We sought the biaxial strain in the (001) plane at which the mean nearest-neighbour distance of Ti4Al7Co (Imm2) reaches 2.64 Å, within 0.01 Å, using PBE calculations in VASP. Within this study, runs can be made at -4.5, -3, -1.5 and 0 % and at no other setting.

A first calculation at 0 % results in 2.72 Å. At this stage the result was too high. It is known that stretching a crystal usually moves its atoms apart, so -1.5 % was chosen next, giving 2.70 Å.

Moving further in the same direction, to -4.5 %, yields 2.64 Å. The result agrees with the target of 2.64 Å within the tolerance, so the search stopped here.